Picking one of the crystals that contain sodium by its band gap

The task is to find, among 8 crystals that contain sodium, a crystal whose band gap is 1.8 eV to within 0.1 eV. Each candidate is calculated in turn with rVV10, using Quantum ESPRESSO. All calculations start from structures that were relaxed with r2SCAN in a previous step.

The following table shows the known mean atomic mass of all candidates.

```
candidate   structure  mean atomic mass (u)
NaYS2            R-3m                    44
Na2SrGeS4       I-42m                    42
Na3Y3Se5S          Cm                    64
NaN3             R-3m                    16
NaGaS2          I-42d                    39
NaYSeS             Cm                    56
Na3Y3Se2S4        P-1                    52
NaYSe2           R-3m                    67
```

Earlier results for crystals that contain sodium show that those with a higher mean atomic mass mostly have a smaller band gap, and we use this to guide the choice of candidates. We begin the search with Na2SrGeS4, obtaining a band gap of 2.5 eV. The result lies above the target. Following the rule of thumb, we pick a crystal whose mean atomic mass is higher, namely NaYSeS (56 u), and obtain 2.0 eV. A straight line through the last two results puts the target at a mean atomic mass of about 62 u. Nearest remaining: Na3Y3Se5S (64 u), which gives 1.9 eV. With this result the search is over, because this crystal is the one being sought.